For NbMoTe2Se2 (single layer), we search for the biaxial strain in its plane that gives a mean nearest-neighbour distance of 2.6184 Å within 0.0003 Å. The calculations use PBEsol in VASP. Calculations are possible at -3, -1.5, 0, +1.5 and +3 % and at no intermediate or further settings.

A first calculation at +1.5 % gives 2.6247 Å. The value so far is too high. Since stretching a crystal usually moves its atoms apart, the next run moves to -1.5 %, which gives 2.6191 Å. We move further in the same direction, to -3 %, since the last step falls short. This yields 2.6174 Å. Neither -3 % nor -1.5 % gives a result within the tolerance, although the target of 2.6184 Å lies between them and no setting exists in between. The nearest result belongs to -1.5 %, with 2.6191 Å, and a straight line through both results meets the target at approximately -2.1 %.

The runs described so far appear in the following table in the order of their completion.

| strain (%) | mean nearest-neighbour distance (Å) |
|---|---|
| 1.5 | 2.6247 |
| -1.5 | 2.6191 |
| -3 | 2.6174 |